The goal is a surface energy of 3.5 J/m², within 0.1 J/m². The candidates are 10 films with (110) faces that contain tungsten. We compute them one by one using PBEsol in VASP. First, the known values. Earlier calculations give each candidate's mean nearest-neighbour distance, as listed here.

```
candidate      crystal structure    film  mean nearest-neighbour distance (Å)
AgW4(110)                 I4/mmm   6.8 Å                                 2.64
W(110)                       bcc   8.9 Å                                 2.68
TaWO4(110)                I4_1md   7.4 Å                                 1.95
WAs(110)                  I4_1md   4.7 Å                                 2.55
VWSi4(110)                  C2/m   5.9 Å                                 2.49
TiWSi4(110)                 F222   8.1 Å                                 2.48
BaWO4(110)              I4_1/amd  11.3 Å                                 1.93
WMo3(110)                 P4/mmm   4.4 Å                                 2.55
WSnTe2S2(110)               Imm2   5.4 Å                                 2.49
TaW3(110)                  Fm-3m   6.7 Å                                 2.70
```

We can lean on earlier results for films with (110) faces that contain tungsten. In those, the surface energy is mostly higher where the mean nearest-neighbour distance is larger. So we pick candidates with that in mind. We start with WMo3(110). The result is 3.1 J/m². The result is too low, so the next mean nearest-neighbour distance should be larger. AgW4(110) has 2.64 Å. It gives 2.8 J/m². The rule of thumb fails for AgW4(110). Its result is further from the target. The mean nearest-neighbour distance is only part of the picture. We fell short. So we pick TaW3(110), which has a larger mean nearest-neighbour distance of 2.70 Å. The result is 3.5 J/m². That result falls inside the tolerance. The search ends here with this crystal, after three runs.